### How the biaxial strain in the (001) plane changes the volume per atom of Y2C3 (I-43d)

In this example we search for a value of the biaxial strain in the (001) plane. At that value, the volume per atom of Y2C3 (I-43d) should be 14.17 Å³, give or take 0.03 Å³. We use r2SCAN in VASP 6.6.1 for every run. Only the following settings can be chosen for a run: 0, +0.75, +1.5 and +2.25 %.

We begin at +1.5 %. The first run gives 14.33 Å³.

The current value is too high. Here the physics helps, since stretching a crystal usually gives it more volume. The next setting is therefore +0.75 %. It gives 14.17 Å³.

This value lies within the tolerance. The search ends after two runs.